Matching a wanted minimum direct gap within a set of films with (110) faces that contain sulfur

The task is to find, among 8 films with (110) faces that contain sulfur, a crystal with a minimum direct gap of 2.2 eV, within 0.1 eV. We calculate the minimum direct gap for one candidate after another, with LDA in VASP 6.6.1. Earlier calculations provide the mean nearest-neighbour distance of every candidate, which we collect here.

| candidate | crystal structure | film | mean nearest-neighbour distance (Å) |
|---|---|---|---|
| IrSbS(110) | Pmn2_1 | 12.1 Å | 2.40 |
| Mg3ZnS4(110) | P4/mmm | 10.2 Å | 2.47 |
| Pb5SeS4(110) | I4/mmm | 11.8 Å | 2.77 |
| BaS(110) | rock salt | 4.4 Å | 2.91 |
| SnSeS(110) | I4_1md | 10.6 Å | 2.56 |
| Cd2SeS(110) | P4/mmm | 5.5 Å | 2.64 |
| ZrSnS4(110) | Imma | 5.1 Å | 2.42 |
| Na2S(110) | antifluorite | 6.8 Å | 2.70 |

Earlier results for films with (110) faces that contain sulfur show that those with a larger mean nearest-neighbour distance mostly have a larger minimum direct gap. We use this to guide the choice of candidates. For ZrSnS4(110), the first crystal we calculate, the minimum direct gap is 0.9 eV. This is too low, so we turn to a crystal with a larger mean nearest-neighbour distance: Na2S(110), whose mean nearest-neighbour distance is 2.70 Å. It gives 2.2 eV. Since this falls within the tolerance, this crystal is the answer, found after two runs.